Target for ZrCl2 (single layer): lattice parameter a of 3.057 Å, tolerance 0.020 Å. The setting varied is share of Cl replaced by F. Calculations use PBEsol in VASP. The grid of settings is fixed at 0, 33.3, 66.7, 83.3 and 100 %, so every run has to use one of these.

The starting run, at 33.3 %, yields 3.238 Å.
Too high, and the direction is not yet known. Second run at 83.3 %: 3.091 Å.
Straight-line estimate: 95 %. Next run at 100 %, the nearest available, returns 3.051 Å.
Close enough to the target of 3.057 Å. Search finished.